The minimum optical phonon frequency of NiAu3 (Cu3Au type) is to reach 89.4 cm⁻¹ within 0.4 cm⁻¹. The pressure needed is found by calculations with EAM in LAMMPS 22 Jul 2025. Only the settings 0, 2, 4, 6 and 8 GPa are available for runs.

The first run, at 0 GPa, gives 82.9 cm⁻¹. Since the first run, at an extreme setting, fell short, the remaining candidates all lie on one side. 2 GPa gives 85.3 cm⁻¹. A straight line through the last two results points to about 5.4 GPa. The nearest setting, 6 GPa, gives 89.5 cm⁻¹. The search is complete after three runs, as this result lies within tolerance.